We have 8 crystals that contain ruthenium and want one whose net spin moment per atom is 0.130 μB, give or take 0.010 μB. The net spin moment per atom is calculated with vdW-DF-cx in SIESTA, one candidate at a time. Before these calculations, we relaxed all structures with PBE. The table below collects the density of states near the Fermi level of each candidate, taken from earlier calculations.

| candidate | structure | DOS within 0.2 eV of the Fermi level (states/eV per atom) |
|---|---|---|
| Mn3Ru3Ge2 | Amm2 | 0.95 |
| SrRuO3 | cubic perovskite | 0.57 |
| Ba2VRuO6 | P4/mmm | 0.38 |
| SrRu2PbO6 | I-42m | 0.61 |
| Co2NiRu3 | P-3m1 | 1.40 |
| RuSnPb2O6 | Pmm2 | 0.40 |
| La2VRuO6 | P4/mmm | 0.49 |
| CoRu2 | CdI2 type | 1.46 |

Among crystals that contain ruthenium, a higher density of states near the Fermi level has mostly gone with a larger net spin moment per atom in earlier results, so that is our guide here.

1. We began with Mn3Ru3Ge2, whose net spin moment per atom comes out at 0.920 μB.
2. To bring the value down to the target, we chose a crystal with a lower density of states near the Fermi level, namely Ba2VRuO6 at 0.38 states/eV per atom. The result is 0.138 μB.

This is the one we were looking for, found after two runs.